For ZrHf4Ta5Si6 (P3), the biaxial strain in the (0001) plane is sought that gives a density of 11.206 g/cm³ to within 0.030 g/cm³. Each setting is evaluated with PET-OMat-S in UPET. Runs can be carried out at 0, +1.2, +2.4 and +3.6 %, and at no other settings.

At +3.6 %, the initial calculation yields 10.649 g/cm³. Given that stretching a crystal usually lowers its density, and that the present value is too low, the setting +1.2 % follows. Its result is 11.029 g/cm³. A linear estimate based on the last two results gives about +0.1 %. At 0 %, the nearest available setting, the value is 11.212 g/cm³. With this value inside the tolerance, no further runs are needed.